Lattice parameter a of KNi2PBr (I4mm) against pressure, aiming for a target value

The question is at what pressure the lattice parameter a of KNi2PBr (I4mm) reaches 3.608 Å, to within 0.004 Å. It is answered by calculations with PBE in VASP. For reference, the available settings are 0, 1, 2, 3 and 4 GPa, and no others.

A first calculation at 0 GPa comes out at 3.681 Å. Because pressure usually shortens the lattice parameters, and the current value is too high, 1 GPa is the setting to try next. It gives 3.660 Å. The change was in the right direction but too small, so 2 GPa, further along, is tried next. It gives 3.640 Å. The last two runs, joined by a straight line, point to roughly 3.6 GPa. Running at 4 GPa, the nearest available, gives 3.607 Å. That is near enough to 3.608 Å. Search finished after four runs.